Starting from 13 crystals of three elements, candidates were calculated one by one with PBEsol in SIESTA 5.4.2 to find one with a volume per atom of 17.303 Å³, within 0.400 Å³.

Known values of mean atomic mass for the candidates are listed below.

| candidate | structure | mean atomic mass (u) |
|---|---|---|
| LiIn2Pd | Heusler | 85.75 |
| ZnCuO2 | P3m1 | 40.23 |
| YRh3C | Pm-3m | 81.93 |
| K2Na3F5 | I4/mmm | 24.22 |
| Li2AgF4 | Cmmm | 28.25 |
| Si14GePb | P-42m | 42.06 |
| Zr3NbN4 | Pm-3m | 52.83 |
| HfAlAu | half-Heusler | 134.15 |
| Cu2GeTe3 | Imm2 | 97.09 |
| V2SeS | P-6m2 | 53.23 |
| Nb2SiC | P-6m2 | 56.48 |
| KFe2As2 | I4/mmm | 60.13 |
| Zr3Nb2O10 | C2/m | 41.30 |

Earlier results for crystals of three elements showed that those with a higher mean atomic mass mostly had a larger volume per atom. This guided the choice of candidates. The first candidate was K2Na3F5, with a volume per atom of 15.405 Å³. The result was below the target, and the next candidate was chosen with a higher mean atomic mass. This was ZnCuO2 (40.23 u), which gave 11.588 Å³. ZnCuO2 did not follow the rule of thumb, and its result lay further from the target. The mean atomic mass was thus not all that counted, and the search went on. Since the value was too low, YRh3C was calculated next, as its mean atomic mass of 81.93 u was higher. The result was 14.117 Å³. To raise the value, a higher mean atomic mass was needed. Cu2GeTe3, with a mean atomic mass of 97.09 u, came next and gave 26.690 Å³. The straight line through the two latest results met the target at a mean atomic mass of about 85.77 u, and LiIn2Pd, at 85.75 u, was the nearest candidate left. It gave 17.532 Å³. The search ended here, since this crystal was the one being looked for.